Looking among crystals that contain zinc for one with a given effective electron mass

Here 12 crystals that contain zinc are screened for an effective electron mass of 0.23 mₑ, with a tolerance of 0.02 mₑ, by calculating one candidate after the other with SCAN in VASP. Here are the values of minimum direct gap for the candidates, all from earlier calculations:

| candidate | minimum direct gap (eV) |
|---|---|
| ZnSe (zinc blende) | 1.8 |
| ZnBeSn2As4 (I-42m) | 0.4 |
| ZnAlPS (R3m) | 2.6 |
| RbZn2BH2O3 (R32) | 4.8 |
| K4ZnP2 (R-3m) | 1.4 |
| RbZn2BO3F2 (R32) | 4.4 |
| ZnBeS2 (P-4m2) | 3.6 |
| ZnPbTe2 (P-4m2) | 1.4 |
| MgZnO2 (P-4m2) | 2.5 |
| CsZnF3 (cubic perovskite) | 5.2 |
| MgZn3O4 (Pmm2) | 1.7 |
| RbZn2BBr2O3 (R32) | 4.5 |

Earlier results for crystals that contain zinc show that those with a larger minimum direct gap mostly have a larger effective electron mass, which helps guide the choice of the next candidate.

Starting with CsZnF3, the calculation gives 0.42 mₑ.

The result is too high, so a crystal whose minimum direct gap is smaller comes next. That is ZnBeS2 (3.6 eV), which gives 0.41 mₑ.

Being too high, this calls for a candidate with a minimum direct gap that is smaller. MgZn3O4, at 1.7 eV, gives 0.24 mₑ.

This crystal fits the requirement, so no further candidates need to be checked.